Finding the biaxial strain in the (111) plane at which Sn (diamond) reaches a target density

Which biaxial strain in the (111) plane gives Sn (diamond) a density of 5.846 g/cm³, to within 0.007 g/cm³? This is determined by calculations with LDA in VASP. No settings other than -1, -0.5, 0, +0.5 and +1 % can be run.

A first calculation at 0 % yields 5.804 g/cm³.

The current value is too low. Since stretching a crystal usually lowers its density, the next run uses -1 %, which gives 5.879 g/cm³.

A straight line through the last two runs reaches the target at about -0.56 %. The nearest available setting is -0.5 %, which gives 5.841 g/cm³.

This matches the target within tolerance. Three runs in total.